### Finding a crystal with a wanted effective electron mass among crystals of space group Imm2

Which of 9 crystals of space group Imm2 has an effective electron mass of 0.25 mₑ, within 0.02 mₑ? We compute the effective electron mass one candidate at a time with TPSS in VASP. Below are the band gaps of the candidates, as found in earlier calculations.

| candidate | band gap (eV) |
|---|---|
| SnSiO4 | 2.969 |
| Mg3Te2Se | 2.333 |
| HfSiO4 | 5.128 |
| SiCO4 | 5.844 |
| Cd3Te2Se | 0.668 |
| Al3P2N | 0.428 |
| Zn3Te2Se | 1.233 |
| Ga3As2P | 0.860 |
| SiGeO4 | 3.901 |

For crystals of space group Imm2, earlier results mostly pair a larger band gap with a larger effective electron mass, and this guides the search.

The first candidate is Cd3Te2Se, with an effective electron mass of 0.07 mₑ.

Below the target, hence Mg3Te2Se next, whose band gap of 2.333 eV is larger. Result: 0.19 mₑ.

From a straight line through the last two points, the band gap should be near 3.166 eV. We choose SnSiO4, with 2.969 eV, and obtain 0.74 mₑ.

No untried candidate has a band gap between 2.333 eV and 2.969 eV, the range indicated by the results and the search rule. The search therefore ends after three runs without a match, with Mg3Te2Se closest at 0.19 mₑ.